The target was a band gap of 3.46 eV, with a tolerance of 0.07 eV, and the candidates were 11 crystals of space group Cm. Each run used r2SCAN in the unnamed code and covered a single candidate. We took the crystal structures as previously relaxed with PBE. For every candidate, the mean atomic mass had been known beforehand. The table below gave it.

```
candidate,mean atomic mass (u)
Ge2Sb2Te5,114.1
ScAlN2,25.0
Fe2CoNi2,57.6
MgCd3O4,53.2
MgZn3O4,35.6
ZnSiO3,28.3
Ge2Bi2Te5,133.5
Ge2Sn5C5,66.6
Al5GaAsP5,36.2
Ta3Se2S2,109.3
Al3InSb2P2,62.7
```

The choice was guided by earlier results for crystals of space group Cm: among them, a higher mean atomic mass mostly came with a smaller band gap.

The search started with ZnSiO3. Its band gap was 1.28 eV.

Since the value was below the target, the search moved to a lower mean atomic mass with ScAlN2, at 25.0 u, which gave 3.45 eV.

This crystal fell within the tolerance, so the search was complete after two runs.